## What pressure brings the volume per atom of SrCaRu2O6 (P4/mmm) to a target value

The question is at which pressure the volume per atom of SrCaRu2O6 (P4/mmm) reaches 11.684 Å³, within 0.040 Å³. I answered it with calculations using MACE-MPA-0 in MACE. Keep in mind that calculations could only be done for 0, 4, 8 and 12 GPa.

The first run, at 0 GPa, gives 12.398 Å³. The value so far is too high. Since pressure lowers the volume per atom, the next setting to try is 4 GPa, which gave 12.125 Å³.

Linearly, the last two runs point to about 10.5 GPa. I used 12 GPa, the nearest setting, and got 11.666 Å³. That matches 11.684 Å³ within tolerance, so the search is done.